Setting the share of S replaced by Se for a given lattice parameter a of ZrS2 (single layer)

It is to be determined at which share of S replaced by Se a lattice parameter a of 3.7246 Å ± 0.0040 Å is obtained for ZrS2 (single layer). PET-OMAD-S calculations are run in UPET 0.3.1 for this. The runs are restricted to 0, 25, 50, 75 and 100 %.

At 0 %, a value of 3.6332 Å is found in the first run. Too low a value was returned by the first run, made at an extreme setting. This left settings on a single side, of which 25 % was taken next. It gave 3.6547 Å. The value moved toward the target without reaching it. Going further, to 75 %, gives 3.6999 Å. Since the last step was in the right direction but too small, 100 % is calculated next, yielding 3.7225 Å. With this, the target of 3.7246 Å is met within the tolerance, and the search is ended.

The table below lists every run described above, in the order in which it was performed.

<table>
<tr><th>share replaced (%)</th><th>a (Å)</th></tr>
<tr><td>0</td><td>3.6332</td></tr>
<tr><td>25</td><td>3.6547</td></tr>
<tr><td>75</td><td>3.6999</td></tr>
<tr><td>100</td><td>3.7225</td></tr>
</table>